The question for ZnSnBi2 (R3m) is at which shear strain between [11-20] and [0001] its Fermi velocity reaches 6.170 ×10⁵ m/s, within 0.010 ×10⁵ m/s. We answer it with PBEsol calculations in VASP 6.6.1. The calculations can only be run at the following settings: 0, +1.5, +3 and +4.5 %.

The first run, at +3 %, gives 6.038 ×10⁵ m/s.

We are below the target, and with only one run the way forward is not clear. At 0 % the value is 6.172 ×10⁵ m/s.

This is within the tolerance of the target, so the search ends here.